Which number of layers gives SnS2 (P6_3mc) a band gap of 2.850 eV, within 0.020 eV, is the question here, and calculations with PBE0@PBE in GPAW 26.7.0 settle it. Before these calculations, the crystal structures had been relaxed with PBE+D3(BJ). We restrict the runs to 1, 2, 3 and 4 layers, and no intermediate settings are computed.

The search starts at 2 layers, where the result is 2.937 eV. The value lies above the target. One run alone does not reveal the direction, so we try 1 layer next and obtain 3.095 eV. The step takes us away from the target, so the next run goes the opposite way, to 4 layers, and yields 2.734 eV. With the target enclosed by 2 layers and 4 layers, the search moves to 3 layers in between and finds 2.863 eV. This is within the tolerance of the target value, so the search ends.